The aim was to find the biaxial strain in the (0001) plane at which the mean nearest-neighbour distance of B2PN (R3m) reached 1.705 Å, within 0.001 Å. This was done with PBE calculations in GPAW 26.7.0. Runs could be performed only at -1.5, -0.75, 0, +0.75 and +1.5 %.

The first run, at 0 %, gave 1.694 Å. The result up to this point had been too low. As stretching a crystal usually moves its atoms apart, +1.5 % lay on the side that should correct this, and it gave 1.705 Å. The search was therefore finished, having reached 1.705 Å within the tolerance.